Candidates for a given band gap from crystals of space group Cmcm

We look for a crystal among 11 crystals of space group Cmcm whose band gap is 2.48 eV, to within 0.20 eV. Each candidate is calculated in turn, using PBE0@PBE in GPAW. All calculations start from structures that PBEsol had already relaxed.

The table below lists the mean atomic mass of each candidate, which is already known.

| candidate | mean atomic mass (u) |
|---|---|
| Ag2S | 83 |
| Ga2O3 | 37 |
| Ag2AuCl3 | 87 |
| Nb3N5 | 44 |
| MgSn2O5 | 43 |
| CsNaCl2 | 57 |
| CsAgCl2 | 78 |
| AgBiSCl2 | 84 |
| Pb2O3 | 92 |
| SrZrO3 | 45 |
| AgAuS | 112 |

The choice of candidates follows a trend seen in earlier results for crystals of space group Cmcm. In these, a higher mean atomic mass usually comes with a smaller band gap.

1. Candidate one is Ga2O3. Its calculated band gap is 3.78 eV.
2. The value is above the target. The next candidate needs a higher mean atomic mass. CsNaCl2 has 57 u and gives 6.91 eV.
3. CsNaCl2 does not follow the rule of thumb. Its result lies further from the target, so other factors besides mean atomic mass matter. Since the value lies above the target, we choose a higher mean atomic mass and calculate AgAuS (112 u), which gives 1.87 eV.
4. The result falls short of the target. So we choose Pb2O3, whose mean atomic mass is lower at 92 u. Its result is 2.39 eV.

This crystal meets the requirement. The search ends after four runs.